### Locating a crystal with a chosen band gap among films that contain indium

We searched 10 films that contain indium for a band gap of 2.056 eV (within 0.060 eV). The band gap of each candidate was computed in turn with PBEsol in VASP.

Each candidate's mean nearest-neighbour distance is already available from earlier calculations, and we list these values here.

| candidate | crystal structure | film | mean nearest-neighbour distance (Å) |
|---|---|---|---|
| AlGaInAs3(100) | Imm2 | 10.3 Å | 2.480 |
| ScInO3(100) | C2/m | 17.2 Å | 2.049 |
| In2CS(11-20) | R3m | 3.8 Å | 2.207 |
| AlIn2Pd3(110) | – | 14 Å, Al at the surface | 2.705 |
| InAgS2(110) | I-42d | 6.2 Å | 2.426 |
| Al2InSb3(100) | Imm2 | 4.4 Å | 2.656 |
| InAu2SnBi2(11-20) | R3m | 9.4 Å | 2.864 |
| Ga3In2SbAs4(11-20) | R3m | 8.4 Å | 2.497 |
| In3SbAsP(11-20) | P3m1 | 4.4 Å | 2.582 |
| LaInPd2(10-10) | P6_3/mmc | 8.0 Å | 2.750 |

Among films that contain indium, a larger mean nearest-neighbour distance has mostly gone together with a smaller band gap in earlier results. This trend guides which candidate we try next. Calculating AlIn2Pd3(110) first, we find a band gap of 0.000 eV. Since the value is too low, the next candidate should have a smaller mean nearest-neighbour distance. We chose ScInO3(100), with 2.049 Å, and found 2.076 eV. The result falls within the tolerance, so this is the crystal the search was after.